Sought: the biaxial strain in the (0001) plane that gives GaSe (R3m) an effective hole mass of 0.175 mₑ ± 0.005 mₑ. Method: PBE+D3. Program: GPAW. Calculations are available only at -2, -1, 0 and +1 %.

The search begins at 0 % with a result of 0.216 mₑ. The value exceeds the target. One run does not show which way to go, so the next is at +1 %, giving 0.173 mₑ. This meets the target within the tolerance. No further runs were made.